Goal: find the strain along [0001] under uniaxial stress that gives ZnBeTeSe (R3m) a phonon-limited electron mobility at 300 K along the stress of 831.11 cm²/(V s), to within 1.00 cm²/(V s). Each run is a PBEsol calculation in Quantum ESPRESSO. The mobility also draws on other calculations: HSE06 bands from VASP, and GGA electron–phonon couplings from Quantum ESPRESSO. Calculations exist for 0, +1, +2 and +3 % and for no other settings.

Starting at +1 % yields 838.97 cm²/(V s).

Above target. With only one run the direction is unclear, so we test +3 %, which gives 853.19 cm²/(V s).

The linear estimate is about -0.1 %. We use 0 %, the nearest setting, and obtain 831.74 cm²/(V s).

The value is close enough. The search ends after three runs.